HfO2 (fluorite): density against pressure

We look for the pressure that brings the density of HfO2 (fluorite) to 11.30 g/cm³. A deviation of 0.02 g/cm³ is allowed. The method is r2SCAN, in VASP 6.6.1. Runs are possible only at 0, 3, 6 and 9 GPa.

First run: 0 GPa. Result: 10.96 g/cm³. The current value is too low. Physics tells us that pressure raises the density. This points to 6 GPa, which gives 11.19 g/cm³. The last two runs give a straight line. It reaches the target at about 8.9 GPa. We run at 9 GPa, the nearest setting, and get 11.30 g/cm³. That is close enough. The search took three runs.